At which pressure does the minimum optical phonon frequency of HfMoN2 (P-6m2) reach 165.8 cm⁻¹, within 0.5 cm⁻¹? PBEsol calculations in GPAW 26.7.0 answer this. Calculations are available only at the following settings: 0, 3, 6, 9 and 12 GPa.

A first run is made at 9 GPa. It gives 167.2 cm⁻¹.
The value is too high. With only one run the direction is unknown, so a second run follows at 6 GPa, giving 164.6 cm⁻¹.
Neither 6 GPa nor 9 GPa gives a result within the tolerance, although the target of 165.8 cm⁻¹ lies between their results and no setting exists between them. The closer of the two is 6 GPa, with 164.6 cm⁻¹. Linear interpolation puts the target near 7.4 GPa.